The minimum direct gap of films that contain aluminium: a search for a set value

The task is to find a crystal with a minimum direct gap of 1.25 eV, within 0.08 eV. There are 16 films that contain aluminium to choose from. We calculate them one by one with r2SCAN in VASP.

For each candidate, earlier calculations provide the mean nearest-neighbour distance. The following table collects them.

```
candidate         crystal structure    film  mean nearest-neighbour distance (Å)
AlN(001)                  rock salt  14.2 Å                                2.010
Al4SbAsP2(11-20)                R3m  10.1 Å                                2.393
TaAlO4(001)                    P2/c   4.9 Å                                1.830
ZnAlAsSe(11-20)                 R3m   4.0 Å                                2.378
Al5SbAs3P(010)                   Cm   6.1 Å                                2.424
Al2CO(11-20)                  P-6m2   8.6 Å                                1.927
Ga3AlAs4(11-20)                P3m1   8.0 Å                                2.422
AlB2N3(010)                      Cc  12.1 Å                                1.507
AlInP2(100)                   P-4m2  18.0 Å                                2.426
AlInBSb3(010)                    Cm   4.2 Å                                2.391
AlCdAsSe(11-20)                 R3m   4.1 Å                                2.428
Al2AsP(100)                  Pmn2_1   7.9 Å                                2.349
AlGa2N3(100)                 Cmc2_1  14.2 Å                                1.886
AlBPN(11-20)                   P3m1   9.5 Å                                1.717
Al2GaSb2As(100)                Imm2  10.7 Å                                2.516
AlP(11-20)                 wurtzite  11.6 Å                                2.332
```

Earlier results hold a useful hint for films that contain aluminium. Those with a larger mean nearest-neighbour distance tend to have a smaller minimum direct gap. So the mean nearest-neighbour distance guides the search.

First we calculate Ga3AlAs4(11-20). Its minimum direct gap is 1.97 eV.

The result is too high. A crystal with a larger mean nearest-neighbour distance should help. We choose Al2GaSb2As(100), at 2.516 Å, and get 1.31 eV.

Al2GaSb2As(100) meets the target with 1.31 eV. The search took two runs.